# Search among crystals that contain tantalum for a target formation energy

This search covers 8 crystals that contain tantalum. The target is a formation energy of -0.34 eV/atom, within 0.07 eV/atom, calculated with PBEsol in CP2K for one candidate at a time.

For each candidate, previous calculations provide the mean nearest-neighbour distance, as shown below.

| candidate | mean nearest-neighbour distance (Å) |
|---|---|
| Hf2TaNbSi4 (Pmmm) | 2.63 |
| Ba4TiTa2FeO12 (I4/mmm) | 2.14 |
| Ta3Nb (Fm-3m) | 2.84 |
| TaMo3 (Fm-3m) | 2.75 |
| Y2TaN3O (Immm) | 2.05 |
| TaCrCN (Pmm2) | 2.09 |
| TaAs (NiAs type) | 2.62 |
| Ta2Se5 (I4/mmm) | 2.44 |

Previous calculations on crystals that contain tantalum show a tendency for the formation energy to be higher when the mean nearest-neighbour distance is larger, and this informs the selection. The calculation for TaAs, the first candidate, gives a formation energy of -0.48 eV/atom. Since the result is too low, TaMo3 is chosen next for its larger mean nearest-neighbour distance of 2.75 Å. The result is -0.12 eV/atom. The last two results, joined by a straight line, point to a mean nearest-neighbour distance near 2.67 Å. The closest remaining candidate, Hf2TaNbSi4 (2.63 Å), gives -0.45 eV/atom. Status: no match. Wanted mean nearest-neighbour distance: between 2.63 Å and 2.75 Å, as inferred from the results so far and the search rule. Untried candidates in that range: none. Closest result: Hf2TaNbSi4, -0.45 eV/atom.